## The pressure at which W5MoN6 (P-6m2) attains a given volume per atom

The pressure is sought at which W5MoN6 (P-6m2) has a volume per atom of 10.222 Å³, within 0.020 Å³, using calculations with PBE in VASP 6.6.1. Runs could be performed at 0, 5, 10 and 20 GPa and at no other settings.

The initial run at 10 GPa yields 10.092 Å³. It is known that pressure lowers the volume per atom. As the current value is too low, the next run uses 0 GPa and gives 10.357 Å³. A linear estimate from the last two runs puts the target near 5.1 GPa. The closest setting available is 5 GPa, which gives 10.220 Å³. This lies within the tolerance, and the search ends after three runs.